### Selection of a crystal with a given density from crystals of space group Cm

Among 14 crystals of space group Cm, a crystal with a density of 5.51 g/cm³ (tolerance 0.20 g/cm³) is sought. Each candidate is calculated separately with PBE in SIESTA.

The following table gives the mean atomic mass of every candidate, which is available in advance.

```
candidate	mean atomic mass (u)
CdHgS2	94.3
YScN2	40.5
Al6PN5	21.9
Y2SiGeO7	35.5
Al6SbN5	29.5
Zn3Cd5Se8	86.9
Al6AsN5	25.6
HfMo2N3	68.7
Be3HgS4	44.5
MgZnSn2O6	42.3
MgZnSi2O6	24.2
W2MoSi5Ge	75.2
Cd8Te6SeS	111.0
Ba2FeNiF8	45.1
```

Among crystals of space group Cm, a higher mean atomic mass has mostly gone with a higher density in earlier results. The next candidate is chosen on this basis.

The first candidate is Al6SbN5. Its density is 3.52 g/cm³. Since the value falls short of the target, the search moves to a higher mean atomic mass. HfMo2N3, at 68.7 u, gives 10.58 g/cm³. The two most recent results, on a straight line, reach the target at a mean atomic mass of approximately 40.5 u. Calculated next: YScN2 (40.5 u), with 5.09 g/cm³. Linear estimate: target at mean atomic mass ≈ 42.7 u. Nearest remaining candidate: MgZnSn2O6, mean atomic mass 42.3 u. Result: 5.50 g/cm³. This crystal meets the criterion, which concludes the search.